The task is to pick, from 17 crystals of space group P3m1, a crystal whose mean nearest-neighbour distance is 2.1889 Å, give or take 0.0300 Å. Each candidate is calculated in turn with r2SCAN+rVV10, using VASP 6.6.1.

Before we start, it helps to look at the known mean atomic mass of each candidate, listed below.

```
candidate    mean atomic mass (u)
ZrMoTeSe3                      92
MgCdHgTe3                     120
Zr3Ni2RuSi3                    64
W2Te2SeS                      122
Ta2Si4GeC5                     51
GaB5PN5                        19
TaWTeSe3                      122
SrAlSiH                        36
ScAlInN3                       38
LaLuO3                         72
Hf3Se5S                       107
Si3Ge2PbC2                     58
VCrSe2S2                       54
Ge2BiSbS5                      71
GaIn7GeSe7                     94
WMoTe2SeS                     108
HfTeS                         113
```

Among crystals of space group P3m1, a higher mean atomic mass mostly goes together with a larger mean nearest-neighbour distance, as earlier results show. This gives us a useful hint for choosing the next candidate.

1. To begin, we calculate VCrSe2S2 and obtain a mean nearest-neighbour distance of 2.3665 Å.
2. Since the value exceeds the target, the next candidate should have a lower mean atomic mass. The calculation for SrAlSiH, whose mean atomic mass is 36 u, gives 2.1082 Å.
3. Joining the last two results with a straight line points to a mean atomic mass near 42 u. We choose ScAlInN3, whose mean atomic mass of 38 u is closest, and get 2.1739 Å.

That is within the tolerance, which means we have found the crystal we wanted.